For BN (wurtzite), the question is which pressure gives a minimum direct gap of 8.33 eV within 0.01 eV. Each run is a PBE calculation in VASP 6.6.1. Calculations are available only at 0, 2, 4 and 8 GPa.

At 2 GPa, the starting point, the result is 8.25 eV.

Below target, direction unknown: a run at 8 GPa gives 8.33 eV.

The result meets the target of 8.33 eV within the tolerance. The search is complete.